Goal: among 12 films with (110) faces, find one whose ionisation energy is 6.81 eV, allowing 0.10 eV either way. We run PBE0@PBE in GPAW for one candidate at a time. Before these calculations, all structures were relaxed with PBEsol. Here is the band gap of each candidate, taken from earlier calculations.

```
candidate      crystal structure                     film  band gap (eV)
HfSiO4(110)             I4_1/amd                    9.3 Å            7.1
Ga5As2P3(110)                  –  10 Å, As at the surface            2.1
MgCdSe2(110)               I-42d                    4.2 Å            4.0
ZnSe(110)            zinc blende                    8.0 Å            3.6
SiC(110)             zinc blende         12.3 Å, H-capped            3.4
ZnCdTe2(110)               I-42d                    6.7 Å            3.0
Si2Ge(110)                  C2/m         11.1 Å, H-capped            2.4
C(110)                   diamond          7.5 Å, H-capped            3.6
PbTe(110)              rock salt                   13.6 Å            1.8
CdS(110)             zinc blende                   12.5 Å            3.1
Ta2O5(110)                  Cmmm                    3.7 Å            5.4
GaAlN2(110)               P4/mmm                    6.2 Å            2.3
```

For films with (110) faces, earlier results suggest that the band gap and the ionisation energy tend to rise together: a larger band gap mostly means a higher ionisation energy. That guides which candidate to try.

Starting with ZnCdTe2(110), we get 6.08 eV.

Too low, so the next candidate should have a larger band gap. We take ZnSe(110) (3.6 eV) and get 6.78 eV.

This is close enough to the target of 6.81 eV, so the search ends with this crystal after two runs.